# Search over biaxial strain in the (0001) plane for a chosen in-plane stress of BaZrNi10 (P6/mmm)

Using CHGNet 0.3.0 in the chgnet package, I search for the biaxial strain in the (0001) plane that gives BaZrNi10 (P6/mmm) an in-plane stress of 3.32 GPa, with a tolerance of 0.40 GPa. The available settings are -2, -1, +1 and +2 %. I cannot run the calculation at any other value.

I start at −2 %, which gives −5.24 GPa.
So far the result has been too low. More stretching needs more tensile stress, which is why I chose +1 % for the next run. The result was 2.41 GPa.
The change helped but not enough. Going on to +2 %, I get 4.37 GPa.
Between the neighbouring settings +1 % and +2 % the result passes 3.32 GPa, but it lands within the tolerance at neither. The nearest result is 2.41 GPa, at +1 %. A straight-line estimate places the target at about +1.5 %.